To determine the thickness of a film with (110) faces at which LiCl (rock salt) attains an ionisation energy of 7.658 eV, within 0.010 eV, a series of HSE06+D3(BJ) calculations was carried out in VASP. All calculations start from geometries that had been relaxed with PBEsol. Calculations are available only at 3.6, 7.2, 10.7 and 14.3 Å, so the search is confined to these settings.

The first calculation, at 3.6 Å, gives 7.973 eV. With the first run placed at one end of the range of settings and its result too high, the remaining candidates all lay on one side, and the following run, at 7.2 Å, gave 7.760 eV.

The previous step fell short of the target, so the setting was taken further, to 10.7 Å, where the value is 7.690 eV. The last step went in the right direction but not far enough, so the next calculation is made further on, at 14.3 Å. It gives 7.662 eV. That result falls within the tolerance, which brought the search to an end.